We look for a crystal among 8 crystals of space group C2/m that contain palladium whose maximum atomic spin moment is 0.857 μB, to within 0.090 μB. Each candidate is calculated in turn, using PBE in SIESTA 5.4.2. The candidates and their densities of states near the Fermi level, known from earlier calculations, are shown in the table below.

```
candidate   DOS within 0.2 eV of the Fermi level (states/eV per atom)
NiPd                                                             1.59
CoNi2Pd                                                          1.26
Fe2CoNi4Pd                                                       0.75
Co2NiPdPt2                                                       1.10
FePd3                                                            0.91
Fe4NiPd2Pt                                                       0.66
CoPd2Rh                                                          1.26
Ni5Pd                                                            1.70
```

The choice of candidates follows a trend seen in earlier results for crystals of space group C2/m that contain palladium. In these, a higher density of states near the Fermi level usually comes with a smaller maximum atomic spin moment.

1. The search begins with CoNi2Pd, which gives a maximum atomic spin moment of 1.828 μB.
2. The value is above the target. The next candidate needs a higher density of states near the Fermi level. NiPd has 1.59 states/eV per atom and gives 0.821 μB.

The tolerance is met by this crystal. The search took two runs in total.